This search looks for the strain along [100] under uniaxial stress that gives Al2GaN3 (I4/mmm) a density of 5.22 g/cm³, within 0.01 g/cm³. All runs use PBEsol in VASP. The choice is limited to 0, +1, +2 and +3 %. Runs at other settings are not possible.

Starting point: 0 %. Result: 5.29 g/cm³. The result is too high. From physics, stretching a crystal usually lowers its density. That points to +2 % as the next setting. +2 % gives 5.22 g/cm³. This is within the tolerance. The search ends here.